The thickness of a film with (110) faces is sought at which AlSb (zinc blende) has a surface energy of 0.541 J/m², within 0.005 J/m², using calculations with PBEsol in GPAW. Runs could be performed at 4.4, 8.7, 13.1 and 17.4 Å and at no other settings.

The first run, at 8.7 Å, gives 0.628 J/m². With the value too high and only one run so far, a second run at 4.4 Å is needed. It yields 0.543 J/m². This meets the target: at 4.4 Å the value is 0.543 J/m², after two runs in all.